### Ga3InSb4 (Amm2): share of Sb replaced by As required for a specified mean nearest-neighbour distance

The task is to find the share of Sb replaced by As at which the mean nearest-neighbour distance of Ga3InSb4 (Amm2) reaches 2.546 Å, within 0.010 Å. Each run is a PBE calculation in Quantum ESPRESSO. Only the settings 0, 25, 50, 75 and 100 % are supported for runs.

Starting at 0 %, the run returns 2.711 Å. With the first run at an end of the range and its value too high, only one direction is left to explore. The workflow continues with 25 %: 2.616 Å. A straight line through the last two runs reaches the target at about 43 %. The nearest available setting is 50 %, which gives 2.590 Å.

The last two runs define a straight line that meets the target at about 92 %. The nearest possible setting, 100 %, yields 2.514 Å. The linear estimate from the last two runs is about 79 %. The run at 75 %, the closest available setting, gives 2.564 Å. Between 75 % and 100 % the result passes the target of 2.546 Å, but both values stay outside the tolerance and no further setting is available. The best result is 2.564 Å, at 75 %. A straight line through the two results reaches the target at about 84 %.